We look among 10 crystals that contain selenium for one whose density equals 4.97 g/cm³ to within 0.07 g/cm³. Each candidate in turn receives a SevenNet-0 calculation in SevenNet. The following table lists the mean atomic mass of each candidate, which is known beforehand.

```
candidate,structure,mean atomic mass (u)
Zn2Be2SeS3,P3m1,40.49
KCu2Se2,I4/mmm,64.83
RbLuSe2,R-3m,104.59
TiSnSeO2,Pmm2,55.51
Cd2SeS,R3m,83.96
Ag2HgGeSe2S2,Fmm2,88.88
Ga2Se2S,Cm,65.89
Ge3SnSe4,Cmmm,81.56
MgCd5Se3S3,P3m1,76.62
MgZn3Se2S2,Amm2,55.31
```

Earlier calculations on crystals that contain selenium reveal a trend: the crystals with a higher mean atomic mass mostly show a higher density as well. The search follows this trend. A first calculation, for MgCd5Se3S3, returns 4.62 g/cm³. This result is too low, so we turn to a crystal with a higher mean atomic mass: Cd2SeS, whose mean atomic mass is 83.96 u. It gives 4.96 g/cm³. The result meets the target of 4.97 g/cm³, so this crystal is the one sought.